### Electron affinity of SiO2 (I-42d) as a function of thickness of a film with (110) faces

We want the thickness of a film with (110) faces at which SiO2 (I-42d) has an electron affinity of 4.291 eV, with a tolerance of 0.002 eV. Each run is a revPBE+D3(BJ) calculation in Quantum ESPRESSO. Before these calculations, the structures had been relaxed with PBE, which is a different method. The available settings are 7.1, 8.9, 10.7 and 12.5 Å. Values between them cannot be run.

At 10.7 Å, the first run gives 4.235 eV. The result is too low, and one point does not give a direction. A second run at 8.9 Å gives 4.286 eV. The target is not yet reached, but the direction is correct. The next setting is 7.1 Å, which gives 4.291 eV. The value is close enough to the target of 4.291 eV, so no further run is needed.